### Matching a set density for In4As2PN (Pm) by varying the strain along [010] under uniaxial stress

This entry records a search for the strain along [010] under uniaxial stress that brings the density of In4As2PN (Pm) to 5.76 g/cm³, with a tolerance of 0.01 g/cm³. Each run uses PBEsol+D3 in SIESTA. Calculations are available only at -2.4, -1.2, 0, +1.2 and +2.4 %.

Starting at 0 %, the result is 5.70 g/cm³.

At this stage the result is too low. It is known that stretching a crystal usually lowers its density, so the search moved to −2.4 %, which gave 5.76 g/cm³.

As this is within the tolerance around the target, the search ends.